Search over share of Se replaced by Te for a chosen volume per atom of Zn2Cd3Se2S3 (Cm)

This search sought the share of Se replaced by Te giving Zn2Cd3Se2S3 (Cm) a volume per atom of 23.78 Å³, within 0.10 Å³. All runs used Stillinger-Weber with LAMMPS 22 Jul 2025. Runs were possible only at 0, 25, 50, 75 and 100 %.

A first calculation at 25 % returned 24.38 Å³. The value was above the target. With a single run the direction was unknown, so a second run followed at 0 %, giving 23.84 Å³. As this lay within the tolerance, the search stopped here, having used two runs.